At which share of Ca replaced by Ba does the density of CaClF (P4/nmm) come to 4.7 g/cm³, within 0.1 g/cm³? WC calculations in SIESTA 5.4.2 were used to find out. Runs were possible only at 0, 25, 75 and 100 %.

A first calculation at 25 % returned 3.5 g/cm³. The result fell short of the target, and a single run did not show which way to go. A second run at 100 % gave 4.7 g/cm³. This satisfied the target value, 4.7 g/cm³, within the tolerance. The search was stopped after two runs.